**Target density for Ag4TeO5 (P-1): search over biaxial strain in the (010) plane**

For Ag4TeO5 (P-1), the biaxial strain in the (010) plane giving a density of 7.74 g/cm³ within 0.01 g/cm³ is located by calculations with PBEsol in VASP. Calculations are available only at the following settings: -1, 0, +1 and +2 %.

Run 1 is made at 0 % and gives 7.67 g/cm³. It is known that stretching a crystal usually lowers its density. As the value was too low, the search moved to −1 %, and the result was 7.74 g/cm³. This meets the target within the tolerance. In total, two runs were needed.